Exercise: at which strain along [11-20] under uniaxial stress does the transverse strain of NiO (R-3m) reach -0.40 %, within 0.05 %? We answer this with rigid-ion Morse calculations in LAMMPS. Consider only -2, -1, +1 and +2 %, since runs at any other setting are not possible here.

The first run, at -1 %, gives 0.25 %. The value so far is too high. Since a crystal that is stretched in one direction usually shrinks across it, the next setting is +2 %. It gives -0.49 %. The target is bracketed by -1 % and +2 %. At +1 %, inside this interval, the calculation gives -0.25 %. The settings +1 % and +2 % are neighbours, and the target -0.40 % lies between their results, but neither result is within the tolerance. The closer of the two is +2 %, with -0.49 %. Linear interpolation between the two results reaches the target at about +1.6 %.